This search looks for a gap between filled and empty levels of 3.225 eV, within 0.080 eV, among 8 point defects in crystals that contain lead. Each candidate is calculated in turn with HSE06 in the unnamed plane-wave code. Previous calculations provide the distance to the site's neighbours for all candidates. The table below collects them.

```
candidate    crystal structure                      defect  mean distance to neighbours (Å)
PbTe                 rock salt   P-doped, cell of 32 atoms                            3.132
K2Ge2Pb2O7                 P-3  Ba-doped, cell of 39 atoms                            2.763
Pb3O4                     Pbam  Sn-doped, cell of 28 atoms                            2.104
PbSe2                   I4/mcm   S-doped, cell of 24 atoms                            2.233
PbTiO3                    P4mm                     12.5% V                            1.902
SnPb3Se4                Pmn2_1  Ge-doped, cell of 32 atoms                            3.014
Sn3Pb3Se5S                P3m1  Bi-doped, cell of 48 atoms                            2.929
Mg3Pb4Se4S3                R3m  Sb-doped, cell of 42 atoms                            2.981
```

In earlier results for point defects in crystals that contain lead, a larger distance to the site's neighbours usually accompanies a smaller gap between filled and empty levels. Candidates are chosen with this in mind. The search begins with Sb-doped Mg3Pb4Se4S3. Its gap between filled and empty levels is 0.000 eV. Since the value is below the target, we try PbTiO3 with 12.5% V, with a smaller distance to the site's neighbours of 1.902 Å. This gives 3.246 eV. The target, 3.225 eV, is thus met by this crystal. In total the search took two runs.